Target: a Young's modulus of 77.0 GPa for MgZnO2 (R3m), within 3.0 GPa. The setting to vary is the share of Mg replaced by Cd. All runs use SevenNet-l3i5 in SevenNet. Settings are fixed in advance. They are 0, 33.3, 66.7 and 100 %, and runs are possible at these only.

The search starts at 0 %. The result is 114.0 GPa. The first run used the setting at one end of the range. Its value was too high. Only settings on one side remain. The next run uses 66.7 %. It gives 81.8 GPa.

The target is still ahead in the same direction. The next setting is 100 %. It yields 69.2 GPa. 66.7 % and 100 % are neighbouring settings. The target of 77.0 GPa lies between their results. Neither result is within the tolerance. The closest is 66.7 %, at 81.8 GPa. A straight line between the two results reaches the target at about 79 %.